To find where the minimum direct gap of AlGa2As3 (I-4m2) equals 0.801 eV within 0.008 eV, we vary the strain along [100] under uniaxial stress and calculate each setting with PBE in SIESTA. The structures come from a prior relaxation with PBEsol. We compute this quantity only at 0, +0.75, +1.5 and +2.25 %.

At 0 %, the calculation yields 0.912 eV. The search starts at one end of the range, where the value turns out too high. The remaining settings all lie on one side, and the run with +1.5 % returns 0.799 eV.

With this value inside the tolerance around the target of 0.801 eV, the search concludes. An interpolation between the calculated points reaches 0.801 eV exactly at about +1.473 %.